Step by step: setting the mean nearest-neighbour distance of Ga2InAs3 (Imm2) with the strain along [001] under uniaxial stress

We look for the strain along [001] under uniaxial stress at which Ga2InAs3 (Imm2) has a mean nearest-neighbour distance of 2.4851 Å. A result within 0.0006 Å of this counts as a match. All runs use GFN1-xTB in tblite 0.8.0. It helps to know from the start that runs are possible only at 0, +1.5, +3 and +4.5 % and at no setting in between.

As a starting point we choose +1.5 %, and the calculation gives 2.4759 Å.

The value so far is too low. We know that stretching a crystal usually moves its atoms apart, so the next setting should lie on the side this points to. We try +3 %, which gives 2.4801 Å.

A straight line through the last two runs reaches the target at about +4.8 %. The nearest setting available is +4.5 %, and it gives 2.4847 Å.

That result lies within the tolerance, and we can stop here. The search took three runs.

For reference, here are all the runs from this example, listed in the order they were made.

```
strain (%),mean nearest-neighbour distance (Å)
1.5,2.4759
3,2.4801
4.5,2.4847
```